One candidate at a time, vdW-DF-C09 runs in SIESTA 5.4.2 look for a crystal among 12 crystals with the zinc-blende structure with a minimum direct gap of 1.7 eV, within 0.1 eV. The table gives the known mean atomic mass for every candidate.

| candidate | mean atomic mass (u) |
|---|---|
| GaP | 50.3 |
| ZnO | 40.7 |
| MgSe | 51.6 |
| SnC | 65.4 |
| InP | 72.9 |
| GaAs | 72.3 |
| CdTe | 120.0 |
| ZnTe | 96.5 |
| GaN | 41.9 |
| SiC | 20.0 |
| AlSb | 74.4 |
| AlN | 20.5 |

The choice is guided by earlier results for crystals with the zinc-blende structure: a higher mean atomic mass has mostly come with a smaller minimum direct gap. First candidate: AlSb, with a minimum direct gap of 1.5 eV. To go up, the next choice is InP, whose mean atomic mass of 72.9 u is lower. It gives 0.5 eV. InP breaks the rule of thumb and moves away from the target. Since mean atomic mass is not all that counts, the search goes on. Since the result falls short of the target, the next candidate is chosen with a lower mean atomic mass. This is GaP, with a mean atomic mass of 50.3 u, and its calculation yields 1.7 eV. That matches the target of 1.7 eV, so this is the crystal sought, found after three runs.